# Finding the biaxial strain in the (001) plane that gives ZrTiSi2 (Pmn2_1) a chosen density

At what biaxial strain in the (001) plane does the density of ZrTiSi2 (Pmn2_1) reach 5.106 g/cm³, within 0.008 g/cm³? Calculations with PBEsol in VASP 6.6.1 answer this. Only a limited set of settings is available. It consists of -0.5, 0, +0.5 and +1 %.

Run one is at 0 %. It yields 5.090 g/cm³. We know that stretching a crystal usually lowers its density. The current value is too low. This points to −0.5 % as the next setting. The result is 5.129 g/cm³. Between −0.5 % and 0 % lies the target, 5.106 g/cm³. These two settings are neighbours. Yet neither result is within the tolerance. The nearer one is 0 %, giving 5.090 g/cm³. Drawing a straight line between them, the target is reached at about −0.21 %.